The question is which share of Si replaced by Ti brings the volume per atom of SiO2 (rutile) to 8.1 Å³, within 0.1 Å³. It is answered with PBE in GPAW. The data set covers 0, 25, 50, 75 and 100 % and no other settings.

At 25 %, the first run gives 8.8 Å³. This is too high. One run does not show which way to go, so a second run is made at 0 %. It gives 8.1 Å³. That is within the tolerance. In total the search took two runs.